Exercise: at which share of Zn replaced by Hg does the volume per atom of ZnS (zinc blende) reach 22.5 Å³, within 0.3 Å³? Calculations with Stillinger-Weber in LAMMPS answer this. The available settings are limited to 0, 25, 50, 75 and 100 %.

At 0 %, the first run gives 19.7 Å³.
The first run, at an end of the range, falls short, so the remaining candidates all lie on one side of it. The next, 25 %, yields 21.2 Å³.
A linear estimate gives about 47 %. The nearest setting that can be run is 50 %. It gives 22.3 Å³.
This is within the tolerance, and the search stops here, after three runs.